Which of 11 films that contain tellurium has an electron affinity of 3.17 eV, within 0.03 eV? The electron affinity is calculated with AM05 in SIESTA 5.4.2, one candidate at a time. Before these calculations, the structures had been relaxed with PBEsol.

The band gap of the candidates, from earlier calculations, is as follows.

| candidate | crystal structure | film | band gap (eV) |
|---|---|---|---|
| GaCuTeS(11-20) | R3m | 4.0 Å | 1.808 |
| GeSn4Te4Se(11-20) | R3m | 6.5 Å | 0.381 |
| CdHg2Te3(010) | Imm2 | 6.9 Å | 1.393 |
| Cd3Te2Se(100) | I-4m2 | 4.5 Å | 2.107 |
| SnPb2TeSe2(010) | Imm2 | 12.4 Å | 0.755 |
| ScZn2Te3H(11-20) | P-6m2 | 5.8 Å | 0.666 |
| YInTeSe(11-20) | R3m | 8.4 Å | 0.862 |
| Cd2Hg2Te3Se(11-20) | P3m1 | 4.5 Å | 2.154 |
| Ge3TeSeS(11-20) | P3m1 | 9.9 Å | 0.618 |
| Pb3Te2Se(110) | I4/mmm | 12.7 Å | 1.023 |
| Zn5Te2Se2S(11-20) | R3m | 8.1 Å | 2.201 |

Among films that contain tellurium, a larger band gap mostly goes with a smaller electron affinity, according to earlier results. We use this to choose the next candidate.

We begin with GaCuTeS(11-20). Its electron affinity comes out as 3.43 eV.

This is too high, so the next candidate should have a larger band gap: Zn5Te2Se2S(11-20), with 2.201 eV. It gives 3.17 eV.

This is the crystal we were looking for, so the search ends here.